Biaxial strain in the (001) plane needed for Ge4TeSe2S (Pm) to reach a target band gap

The task was to find the biaxial strain in the (001) plane at which the band gap of Ge4TeSe2S (Pm) reached 1.131 eV, within 0.050 eV. This was determined with HSE06@PBE calculations in GPAW 26.7.0. The crystal structures had been relaxed with rev-vdW-DF2 beforehand. The calculations could be set up at -1, 0, +1 and +2 % and at no other settings.

The search started at -1 %, which gave 0.754 eV.

The search started from an end setting, where the value was found to be too low. This left settings on one side only. 0 % followed and yielded 1.002 eV.

The step had not gone far enough. Going on to +2 % gave 1.275 eV.

By linear estimate from the two latest runs, the target lay near +0.9 %. The next run used +1 % and gave 1.232 eV.

Although 1.131 eV fell between the results for 0 % and +1 %, neither was within the tolerance, and these two settings were adjacent. The closest run was +1 %, which gave 1.232 eV. By linear interpolation, the target corresponded to about +0.6 %.